### Picking, from crystals that contain tantalum, a crystal with a chosen minimum direct gap

Among 12 crystals that contain tantalum, we search for one with a minimum direct gap of 2.861 eV within 0.100 eV, calculating each candidate separately with r2SCAN in VASP. From earlier calculations we already have the formation energy for every candidate:

| candidate | formation energy (eV/atom) |
|---|---|
| NaTaO2 (P6_3/mmc) | −2.47 |
| Ta2Nb4Se15 (Cm) | −0.61 |
| Lu2TaNbO8 (P2) | −3.51 |
| K2TaSbO6 (P4/mmm) | −2.37 |
| Li2TaNbO6 (P4/m) | −2.81 |
| TaNO (C2/m) | −2.16 |
| SrTaNO2 (P4mm) | −2.66 |
| LuTaSiGeO8 (I-4m2) | −2.92 |
| BaTaNO2 (P4/mmm) | −2.62 |
| TaCu3Se2S2 (Cmm2) | −0.67 |
| NaTaSO2 (P4/mmm) | −2.29 |
| Li2TaNbO6 (C2) | −2.85 |

Here we rely on earlier results for crystals that contain tantalum, in which a higher formation energy mostly goes together with a smaller minimum direct gap.

To start, we take LuTaSiGeO8, which gives 4.014 eV. To bring the value down, TaNO is calculated (formation energy −2.16 eV/atom, higher): 2.853 eV. This is the crystal we were looking for, so the search ends.